At what thickness of a film with (110) faces does the mean nearest-neighbour distance of NaCr2S4 (P2/m) reach 2.3804 Å, within 0.0030 Å? We answer this with PET-OMat-S calculations in UPET. Pick from 6, 9, 11.9 and 14.9 Å. Those are the only settings we can run.

The first run, at 6 Å, gives 2.3275 Å. Since the first setting was at the end of the list and gave a value that is too low, the remaining settings all lie on one side. We take 9 Å. The result is 2.3713 Å. The value moved toward the target, but not all the way. The next setting is 11.9 Å, further on. There we get 2.3810 Å. Good, that is within the tolerance. No more runs are needed.

The following table sums up the runs. Rows follow the order in which they were made.

```
thickness (Å)  mean nearest-neighbour distance (Å)
6                                           2.3275
9                                           2.3713
11.9                                        2.3810
```